At what biaxial strain in the (0001) plane does the volume per atom of GaCuO2 (P6_3/mmc) reach 10.93 Å³, within 0.02 Å³? Calculations with AM05 in SIESTA answer this. The choice of setting is limited to -0.8, 0, +0.8 and +1.6 %.

At 0 %, the result is 11.08 Å³. So far the result is too high. We know that stretching a crystal usually gives it more volume. That points to -0.8 %, which gives 10.94 Å³. The target is 10.93 Å³, and this result lies within the tolerance. We stop here.